**Screening crystals of space group I-42d for a target band gap**

The question is which of 12 crystals of space group I-42d reaches a band gap of 0.6 eV, within 0.1 eV. Candidates are calculated one after another using LDA in VASP. The candidates, with volume per atom as known from earlier calculations:

| candidate | volume per atom (Å³) |
|---|---|
| CuPN2 | 9.253 |
| ZnSiSb2 | 26.556 |
| AlAgTe2 | 29.147 |
| HfSi2N4 | 10.104 |
| AgPN2 | 10.623 |
| CuBiN2 | 14.026 |
| CdGeAs2 | 24.514 |
| MgSiAs2 | 22.909 |
| ZnSiP2 | 18.382 |
| BeCN2 | 5.966 |
| B2SeC | 9.565 |
| CaTiN2 | 13.576 |

Earlier results for crystals of space group I-42d show that those with a larger volume per atom mostly have a smaller band gap. This guides the choice.

The search begins with CaTiN2, whose band gap is 2.5 eV.

That is too high, so the next candidate should have a larger volume per atom: ZnSiSb2, with 26.556 Å³, which gives 0.5 eV.

Close enough to 0.6 eV, so this crystal is the one looked for.